Biaxial strain in the (0001) plane as a means to set the in-plane stress of BaMg2Sb2 (P-3m1)

Using SIESTA with PBE+D3, we search for the biaxial strain in the (0001) plane that brings the in-plane stress of BaMg2Sb2 (P-3m1) to -1.1 GPa within 0.1 GPa. The accessible settings are restricted to -1.6, -0.8, +0.8 and +1.6 %.

The run at +0.8 % returns 0.7 GPa. Because more stretching needs more tensile stress, a value that is too high points to -1.6 %. It gives -1.4 GPa.

The target falls between -1.6 % and +0.8 %. The intermediate setting -0.8 % gives -0.7 GPa. Settings -1.6 % and -0.8 % are neighbours whose results enclose the target of -1.1 GPa. Neither is within tolerance, so no setting qualifies. The closest result, -1.4 GPa, comes from -1.6 %. A linear estimate places the target at about -1.26 %.